At what share of Ge replaced by Si does the band gap of Ge3N4 (I-43d) reach 2.98 eV, to within 0.10 eV? We answer this with PBE calculations in GPAW. Structural relaxation was carried out earlier with PBEsol and not repeated for these calculations. Calculations are available only at 0, 16.7, 50, 83.3 and 100 %, so the answer has to be one of these settings.

Starting at 100 %, we find 4.10 eV. Too high at the outermost setting: the remaining candidates all lie on one side. Moving to 50 %, we obtain 3.02 eV. The run at 50 % gives 3.02 eV and so meets the target. In total we needed two runs.